The search concerns CdGeP2 (I-42d): which biaxial strain in the (110) plane gives a band gap of 2.118 eV, within 0.030 eV? It is carried out with HISS in the unnamed code. Runs are restricted to the settings -3, -2, -1 and 0 %.

At 0 %, the first result is 2.254 eV. The result from the first run, made at one end of the settings, is too high. The search is thus confined to one side, and -1 % follows. The value obtained is 2.180 eV. A straight line through the last two runs reaches the target at about -1.8 %. The nearest available setting, -2 %, gives 2.031 eV. The results of -2 % and -1 %, two neighbouring settings, lie on either side of 2.118 eV. Neither is within the tolerance, so no setting is found. The nearer result is that of -1 %, 2.180 eV. Interpolating linearly gives an estimate of about -1.4 %.